### Screening crystals of space group Pa-3 for a target band gap

Which of 8 crystals of space group Pa-3 has a band gap of 2.0 eV, within 0.2 eV? The candidates are calculated one by one with r2SCAN in VASP 6.6.1. The following table gives the mean atomic mass of every candidate, which is known in advance.

| candidate | mean atomic mass (u) |
|---|---|
| FeS2 | 39.99 |
| MgSe2 | 60.75 |
| MgO2 | 18.77 |
| N | 14.01 |
| PtSb2 | 146.20 |
| ZnSe2 | 74.44 |
| PtAs2 | 114.97 |
| ZnS2 | 43.17 |

Among crystals of space group Pa-3, a higher mean atomic mass has mostly gone with a smaller band gap in earlier results, and the search makes use of this.

A first calculation for ZnSe2 yields 1.2 eV. As the value falls short of the target, the next candidate is chosen with a lower mean atomic mass. This is MgSe2 (60.75 u), which yields 2.1 eV. The target is reached with MgSe2, whose calculated value is 2.1 eV, after two runs.